Goal: find, among 8 crystals of space group F-43m that contain germanium, a crystal whose volume per atom is 18.669 Å³ within 0.300 Å³. Calculations use MS2 in GPAW, one candidate at a time. For guidance, the table gives the known mean atomic mass of every candidate.

| candidate | mean atomic mass (u) |
|---|---|
| LiIn2Ge | 77 |
| LiCd2Ge | 76 |
| TiMnIrGe | 92 |
| LiMg2Ge | 32 |
| Ca2LiGe | 40 |
| HfMnIrGe | 125 |
| SiGeO4 | 27 |
| ZrMnIrGe | 103 |

For crystals of space group F-43m that contain germanium, past results show a higher mean atomic mass usually together with a smaller volume per atom. Candidates are picked accordingly.

First candidate: HfMnIrGe, with a volume per atom of 14.465 Å³. Below target, so the next pick is TiMnIrGe, whose mean atomic mass, 92 u, is lower. Result: 13.244 Å³. This goes the wrong way, with TiMnIrGe further from the target than the previous candidate. More than mean atomic mass matters here, and the search carries on. With the value too low, Ca2LiGe comes next for its lower mean atomic mass of 40 u, and it gives 24.276 Å³. The linear estimate from the last two results is a mean atomic mass of about 66 u. Of the crystals left, LiCd2Ge, at 76 u, is nearest, and it gives 18.864 Å³. Close enough to 18.669 Å³. This crystal is the one, found after four runs.